Finding the biaxial strain in the (100) plane at which W3MoSe5S3 (Cm) reaches a wanted volume per atom

For W3MoSe5S3 (Cm), we ask which biaxial strain in the (100) plane gives a volume per atom of 19.134 Å³, with a tolerance of 0.050 Å³, and answer it with PBE+D3(BJ) runs in VASP. Runs can be performed at -1.6, -0.8, 0, +0.8 and +1.6 %, but not at any intermediate setting.

A first run at 0 % gives 18.909 Å³. The result so far is too low. Since stretching a crystal usually gives it more volume, we move to +1.6 %, which gives 19.406 Å³. Fitting a straight line to the last two runs gives about +0.72 %. Running at +0.8 %, the nearest setting, yields 19.157 Å³. This is within the tolerance, so the search ends here after three runs.